# Searching point defects in crystals that contain indium for a chosen defect formation energy

We look for the crystal among 12 point defects in crystals that contain indium whose defect formation energy is 13.2 eV, within 0.3 eV, and calculate the defect formation energy of one candidate at a time with PBE in VASP.

The table below collects the outward shift of the neighbours of every candidate, taken from earlier calculations.

| candidate | crystal structure | defect | mean outward shift of neighbours (Å) |
|---|---|---|---|
| Ga2In3Sb2P3 | R3m | Ga-on-In antisite (next to 4 Sb), cell of 30 atoms | -0.13 |
| GaInSb2 | R3m | In vacancy, cell of 27 atoms | -0.44 |
| ScInO3 | R32 | Sc vacancy, cell of 39 atoms | 0.23 |
| GaInP2 | P-4m2 | Ga-on-P antisite, cell of 32 atoms | 0.05 |
| Al2In3P5 | R3m | Al vacancy (site 2 of 2), cell of 29 atoms | 0.00 |
| ScAl2InN4 | Pm | N vacancy (next to 1 Al, 2 In and 1 Sc), cell of 31 atoms | 0.01 |
| AlGa2InO6 | Cm | Al-on-Ga antisite (4-fold site), cell of 30 atoms | -0.08 |
| AlGa3InN5 | Cm | Ga vacancy (site 3 of 3), cell of 29 atoms | 0.23 |
| AlIn5N6 | P3m1 | N vacancy (site 1 of 6), cell of 35 atoms | -0.07 |
| Al2Ga3InN6 | P3m1 | N vacancy (site 1 of 6), cell of 35 atoms | -0.04 |
| InPdSn | P3m1 | Sn vacancy, cell of 26 atoms | -0.39 |
| GaIn3As3P | R3m | In-on-P antisite, cell of 32 atoms | 0.16 |

The search draws on a trend among point defects in crystals that contain indium: in earlier results, those with a larger outward shift of the neighbours mostly show a higher defect formation energy. We begin with the Sn vacancy in InPdSn and obtain 0.4 eV. The result falls short of the target. We turn to a crystal with a larger outward shift of the neighbours, the Sc vacancy in ScInO3 with 0.23 Å, and obtain 13.2 eV. With this result, the search has found the crystal it looks for.